To find the biaxial strain in the (001) plane at which Ti3PdSi4 (Pm) has an in-plane stress of −1.601 GPa (within 0.400 GPa), I ran a series of PBEsol calculations in CP2K 2026.2. Runs are possible at -2, -1, +1 and +2 % and at no other settings.

At −2 %, the calculation gives −3.728 GPa. At this point the result is too low. It is known that more stretching needs more tensile stress, so the search moves to +1 %. This gives 1.881 GPa. Drawing a straight line through the two most recent points puts the target near −0.9 %, so the next run is at −1 %, the closest setting available, and it yields −1.875 GPa. This lies within the tolerance, so the search ends here.